**Adjustment of biaxial strain in the (0001) plane to reach a set density for Cu5Au3Sb8 (P-3m1)**

The aim was to find the biaxial strain in the (0001) plane at which the density of Cu5Au3Sb8 (P-3m1) reached 9.65 g/cm³, within 0.02 g/cm³. This was determined by calculations with PBEsol in VASP. At no setting other than -2, -1, 0, +1 and +2 % was a run possible.

The run at 0 % came first and gave 9.57 g/cm³.

The result up to this point was too low. Because stretching a crystal usually lowers its density, the setting was changed to −1 %. This gave 9.66 g/cm³.

The target of 9.65 g/cm³ was thereby met within the tolerance, and the search ended after two runs.

An interpolation between the runs gave about −0.89 % as the setting for exactly 9.65 g/cm³.